# Target formation energy: candidates among crystals of space group Imm2

The task is to find a formation energy of -0.6473 eV/atom, within 0.0700 eV/atom, among 14 crystals of space group Imm2. Candidates are calculated one at a time using PBEsol in Quantum ESPRESSO. Earlier calculations already provide the mean nearest-neighbour distance for every candidate, listed here.

| candidate | mean nearest-neighbour distance (Å) |
|---|---|
| IrRu3 | 2.64 |
| Al2Ga3Sb3P2 | 2.46 |
| Zr8Te3SeN8 | 2.32 |
| SrCaRu2O6 | 2.05 |
| Ga5P4N | 2.20 |
| Ta3WN4 | 2.20 |
| Nb6AsP5 | 2.52 |
| ZnCd2S3 | 2.39 |
| Zn4Cd3O7 | 2.02 |
| SrHfAl2O6 | 1.95 |
| FeCoPd | 2.52 |
| Ga2InP3 | 2.38 |
| Al2InP3 | 2.39 |
| RuRe3 | 2.68 |

Candidates are chosen using a trend seen in earlier results for crystals of space group Imm2. Those with a larger mean nearest-neighbour distance mostly show a higher formation energy.

The calculation for SrHfAl2O6, the first candidate, yields a formation energy of -3.1686 eV/atom.

Since the value is below the target, we turn to IrRu3, with a larger mean nearest-neighbour distance of 2.64 Å. It returns -0.0418 eV/atom.

The result exceeds the target. We move to a smaller mean nearest-neighbour distance and take Al2Ga3Sb3P2 (2.46 Å), which yields -0.2069 eV/atom.

A straight line through the last two results puts the target at a mean nearest-neighbour distance of about 1.98 Å. Of the remaining candidates, Zn4Cd3O7 comes nearest (2.02 Å), and it gives -1.2479 eV/atom.

Linear estimate from the last two results: a mean nearest-neighbour distance of about 2.27 Å. The nearest remaining candidate, Zr8Te3SeN8 at 2.32 Å, gives -1.6105 eV/atom.

The result for Zr8Te3SeN8 moved away from the target, against the rule of thumb, so the mean nearest-neighbour distance is not all that counts. The search continues. To raise the value, the next candidate has a larger mean nearest-neighbour distance. This is ZnCd2S3 at 2.39 Å, giving -0.6845 eV/atom.

That meets the target of -0.6473 eV/atom within the tolerance. The search ends here, after six runs.